This search determines the biaxial strain in the (10-10) plane that gives TiSi3O8 (P3m1) a band gap of 4.10 eV within 0.03 eV. Each run is an LDA calculation in VASP. The crystal structures were relaxed with r2SCAN before these calculations. The available settings are limited to 0, +1.5, +3 and +4.5 %.

The search begins at 0 %, which gives 4.16 eV. The first run used the setting at one end of the range. Its value was too high. Only settings on one side are left, so +1.5 % is next. It gives 4.00 eV. The target of 4.10 eV lies between the results for the neighbouring settings 0 % and +1.5 %. Neither result is within the tolerance, so the search ends without a match. The closest is 0 % at 4.16 eV, and linear interpolation places the target near +0.6 %.